Finding the shear strain between [100] and [010] at which ZrTi2GeO8 (Cm) reaches a given mean nearest-neighbour distance

We want to find the shear strain between [100] and [010] that brings the mean nearest-neighbour distance of ZrTi2GeO8 (Cm) to 1.9283 Å, with a tolerance of 0.0007 Å, using PET-OMat-S calculations in UPET. In this exercise the calculations can be carried out only at the settings 0, +1.5, +3 and +4.5 %, so the answer must be chosen from among these values.

At 0 %, the starting point, the result is 1.9406 Å.

With the first setting taken from one end of the range, the value it gives is too high, and so the search can only continue in one direction. Moving on to +1.5 %, we obtain 1.9311 Å.

That moved towards the target without reaching it, so the next run goes on to +3 % and yields 1.9284 Å.

The result lies within the tolerance, and the search for 1.9283 Å is complete after three runs.